We are looking for a crystal among 9 crystals that contain fluorine with a volume per atom of 23.73 Å³, give or take 0.40 Å³. Each candidate is calculated in turn with SevenNet-l3i5 in SevenNet. Here are the candidates with their known mean atomic mass:

```
candidate          structure  mean atomic mass (u)
Sr2SbF                P4/mmm                    79
LiNb4O5F              P4/mmm                    43
Cs2NaFeF6              Fm-3m                    46
RbF                rock salt                    52
KAuF4                 I4/mcm                    52
CsPbF3      cubic perovskite                    79
RbBe2BO3F2               R32                    22
Ca2Mg2OF6               Pmmn                    24
Cs2AgF4               I4/mmm                    64
```

To choose among the candidates, we lean on earlier results for crystals that contain fluorine. In those, a higher mean atomic mass mostly came with a larger volume per atom. The first candidate is Sr2SbF, and its volume per atom comes out as 29.84 Å³. The result is above the target, so we move to a lower mean atomic mass and try RbF, at 52 u. It gives 23.70 Å³. This is close enough to the target of 23.73 Å³, so the search ends with this crystal after two runs.